## Matching a wanted band gap within crystals that contain aluminium

The band gap should be 1.2 eV, within 0.1 eV. Candidates: 12 crystals that contain aluminium, calculated in turn with HSE06@PBE in GPAW. Structures were relaxed beforehand with PBEsol. Each candidate's mean atomic mass is known in advance, as follows:

```json
[
  {"candidate": "Al2Ga2Bi2O9", "structure": "Pbam", "mean atomic mass (u)": 50.36},
  {"candidate": "Al3BSb4", "structure": "P-4m2", "mean atomic mass (u)": 72.35},
  {"candidate": "LuAlGa2S6", "structure": "R3", "mean atomic mass (u)": 53.38},
  {"candidate": "AlAgO2", "structure": "P6_3/mmc", "mean atomic mass (u)": 41.71},
  {"candidate": "Al5GaSb3As3", "structure": "Pm", "mean atomic mass (u)": 66.22},
  {"candidate": "Al3PN2", "structure": "Cmc2_1", "mean atomic mass (u)": 23.32},
  {"candidate": "CaAl2Se4", "structure": "I-4", "mean atomic mass (u)": 58.56},
  {"candidate": "AlGa2SbAs2", "structure": "C2", "mean atomic mass (u)": 73.01},
  {"candidate": "Al4As3P", "structure": "Pm", "mean atomic mass (u)": 45.46},
  {"candidate": "AlGaIn2Sb4", "structure": "Pmm2", "mean atomic mass (u)": 101.67},
  {"candidate": "Al3Ga5In2N10", "structure": "Pm", "mean atomic mass (u)": 39.96},
  {"candidate": "Al4GaIn2BN8", "structure": "Cm", "mean atomic mass (u)": 33.13}
]
```

In earlier results for crystals that contain aluminium, mean atomic mass and band gap mostly move in opposite directions: a higher mean atomic mass goes with a smaller band gap. The next candidate is chosen on that basis. First candidate: Al4GaIn2BN8, band gap 3.2 eV. Too high. AlGa2SbAs2, whose mean atomic mass is 73.01 u, is higher in mean atomic mass and gives 1.2 eV. This crystal meets the target within the tolerance. The search stops here.